# Choice of biaxial strain in the (001) plane for a target band gap in BaTe (rock salt)

For BaTe (rock salt) I look for the biaxial strain in the (001) plane that brings the band gap to 2.082 eV within 0.007 eV. The runs are HSEsol calculations done in VASP 6.6.1. Before these calculations I relaxed the crystal structures with a different method, PBEsol. Calculations can be done at -2, -1, 0, +1 and +2 % and at no other settings.

The first run, at +2 %, gives 2.230 eV.

I began at an extreme setting, and the value came out too high. That leaves the settings on a single side, and of these I take 0 % next. The result is 2.193 eV.

The change was in the right direction but too small, so I take −2 % next and obtain 2.081 eV.

This result lies close enough to 2.082 eV, and the search ends after three runs.

By interpolating between the runs I estimate that exactly 2.082 eV is reached at about −1.98 %.